The aim is to find the biaxial strain in the (001) plane at which the volume per atom of MgH2 (Pbcn) reaches 10.269 Å³, within 0.030 Å³. This is determined by calculations with SevenNet-l3i5 in SevenNet 0.13.0. Runs can be performed at -2, -1, 0, +1 and +2 %, and at no other setting.

The search starts at 0 %, with a result of 10.024 Å³. It is known that stretching a crystal usually gives it more volume. As the value was too low, the search moved to +1 %, and the result was 10.158 Å³.

A linear estimate based on the last two runs points to about +1.8 %, and the nearest available setting, +2 %, yields 10.290 Å³. This lies within the tolerance of the target value, and the search ends here.